Finding a target in-plane stress for Cu3AsS4 (Pmn2_1) by varying the biaxial strain in the (001) plane

Our question is simple to state: what biaxial strain in the (001) plane brings the in-plane stress of Cu3AsS4 (Pmn2_1) to -0.78 GPa, to within 0.10 GPa? Calculations with PBE in VASP 6.6.1 will tell us. Runs are available at -1, -0.5, +0.5 and +1 % and at no other settings.

To begin, we try +1 %. The result is 1.44 GPa.

The value so far is too high. We know that more stretching needs more tensile stress, so the next setting to try is -0.5 %. It gives -0.76 GPa.

This result is close enough to the target, so the search stops after two runs.